# FeNi3 (R-3m): finding the biaxial strain in the (0001) plane that gives the wanted Fermi velocity

Question: at which biaxial strain in the (0001) plane does the Fermi velocity of FeNi3 (R-3m) reach 2.68 ×10⁵ m/s, within 0.01 ×10⁵ m/s? Calculations with PBE in SIESTA 5.4.2 are used to find out. Before these calculations, all structures had been relaxed using PBEsol. Runs can be done only at -2, -1, 0, +1 and +2 %.

The first setting tried is −2 %, which gives 2.87 ×10⁵ m/s. First run used the outermost setting, and the value was too high. That leaves settings on one side only. Next: 0 %, which gives 2.79 ×10⁵ m/s. The last two runs, joined by a straight line, put the target near +2.7 %. Next is +2 %, the nearest available, with 2.68 ×10⁵ m/s. Target reached, and the search ends after three runs.

All runs described above are listed below in the order they were made.

| strain (%) | mean Fermi velocity (×10⁵ m/s) |
|---|---|
| −2 | 2.87 |
| 0 | 2.79 |
| 2 | 2.68 |